Search among crystals of space group Pm that contain nitrogen for a target Young's modulus

The question was which of 11 crystals of space group Pm that contain nitrogen had a Young's modulus of 423 GPa, within 10 GPa. It was answered by PET-OMat-S calculations in UPET, one candidate after another.

Values of the formation energy were available from earlier calculations for all candidates. They are collected in the table below.

```
candidate    formation energy (eV/atom)
Si3Sn3N8                        -0.3326
Hf3Nb2Mo3N8                     -0.9340
TaNb2V3N6                       -1.1495
Al4SbAs2N                       -0.3887
GaIn3Sb3N                        0.0543
AlIn2SbN2                       -0.1020
TaNb7C2N2                       -0.6679
V3Bi3N8                         -0.0207
Al4AsP2N                        -0.5625
Ta5Nb3C2N2                      -0.7175
Y2Sc5InN8                       -1.6032
```

Candidates were chosen using a trend seen in earlier results for crystals of space group Pm that contain nitrogen, where a higher formation energy mostly came with a lower Young's modulus.

V3Bi3N8 was taken as the first candidate. Its Young's modulus was 57 GPa. This was too low, so a crystal with a lower formation energy came next: TaNb2V3N6, with a formation energy of -1.1495 eV/atom. It gave 543 GPa. From the last two results, a straight line pointed to a formation energy of about -0.8708 eV/atom. The remaining crystal closest to this was Hf3Nb2Mo3N8, with -0.9340 eV/atom. Its result was 371 GPa. The search ended without a match. Based on the results obtained and the rule that guided the search, the wanted crystal was expected to have a formation energy between -1.1495 eV/atom and -0.9340 eV/atom, but none of the untried candidates fell in that range. The closest result was that of Hf3Nb2Mo3N8, at 371 GPa.